Finding the pressure that gives HgF (I4/mmm) the wanted band gap

This search looks for the pressure that gives HgF (I4/mmm) a band gap of 3.31 eV, within 0.02 eV. All runs use G0W0@r2SCAN in VASP. These calculations start from structures that had already been relaxed with HSE06+D3. Runs can only be done at the following settings: 0, 0.5, 1 and 1.5 GPa.

The first result, at 0 GPa, is 3.60 eV.

The first run already used the setting at one end of the range, and the result came out too high. That leaves only the settings on one side, so the next run uses 0.5 GPa, which gives 3.47 eV.

A linear estimate from the last two runs gives about 1.12 GPa. The nearest setting we can use is 1 GPa, and it gives 3.31 eV.

The target of 3.31 eV is met within the tolerance, and the search ends here.